The biaxial strain in the (001) plane needed for a given density of W2MoO9 (Cmmm)

For W2MoO9 (Cmmm), the question is which biaxial strain in the (001) plane gives a density of 5.51 g/cm³, with a tolerance of 0.02 g/cm³. The runs use PBEsol in Quantum ESPRESSO. Calculations are available only at 0, +1, +2 and +3 %.

The search begins at 0 %, which gives 5.61 g/cm³. So far the value is too high. It is known that stretching a crystal usually lowers its density, and this points to +2 % as the next setting. The calculation there gives 5.40 g/cm³.

On a straight line through the last two runs, the target falls at roughly +1.0 %. The next run is therefore at +1 %, which gives 5.50 g/cm³. The target is reached within the tolerance, and the search finishes here.

All the runs described above are collected in the following table, in the order they were carried out.

```
strain (%)  density (g/cm³)
0                      5.61
2                      5.40
1                      5.50
```